To find which of 13 crystals that contain oxygen reached a band gap of 2.636 eV, within 0.100 eV, candidates were calculated singly with PBEsol in GPAW 26.7.0.

The formation energy of the candidates had been calculated before, and the values appear in the table below.

| candidate | formation energy (eV/atom) |
|---|---|
| CaHf2PbO6 (Pmm2) | −2.93 |
| Ca2GeO4 (P-3m1) | −2.44 |
| MgO (zinc blende) | −2.61 |
| Sr2HfSnO6 (P4/mbm) | −2.87 |
| TiNbPb2O6 (Amm2) | −2.22 |
| ZrGe3O8 (Pm) | −2.03 |
| HfPbO3 (Pnma) | −2.56 |
| ZrHfSn2O8 (P2_1) | −2.60 |
| MgZnCu2O4 (Pmmm) | −1.27 |
| SrCaMg2O8 (P-1) | −1.83 |
| Zr3GeO8 (Cm) | −3.01 |
| Ba2ScCu3O7 (Pmmm) | −1.81 |
| BaTiAl2O6 (P4/mmm) | −2.61 |

The choice of candidates drew on a pattern seen earlier in crystals that contain oxygen: where the formation energy was higher, the band gap was mostly smaller.

The search began with MgO, which gave 3.483 eV. Too high, and the search moved to a higher formation energy, choosing TiNbPb2O6 (−2.22 eV/atom), which gave 0.000 eV. Fitting a straight line to the two latest results gave a formation energy of about −2.52 eV/atom. The nearest remaining candidate, HfPbO3 with −2.56 eV/atom, yielded 2.582 eV. That was close enough to 2.636 eV, so this crystal was the one the search had been looking for. It took three runs.